## Finding the biaxial strain in the (001) plane that gives Fe2Co3Ni3 (Pmmm) a target density

We look for the biaxial strain in the (001) plane at which Fe2Co3Ni3 (Pmmm) has a density of 8.58 g/cm³, within 0.01 g/cm³, and run PBE calculations in the unnamed code to find it. A run is possible at 0, +1.5, +3 and +4.5 %, and at no setting in between or beyond.

Starting at 0 %, the calculation gives 8.69 g/cm³. The value so far is too high. Since stretching a crystal usually lowers its density, the search moves to +3 %, which gives 8.48 g/cm³. A straight line through the two latest runs hits the target at roughly +1.6 %. At +1.5 %, the nearest available setting, the result is 8.58 g/cm³. This value falls within the tolerance of the target, so the search ends here after three runs.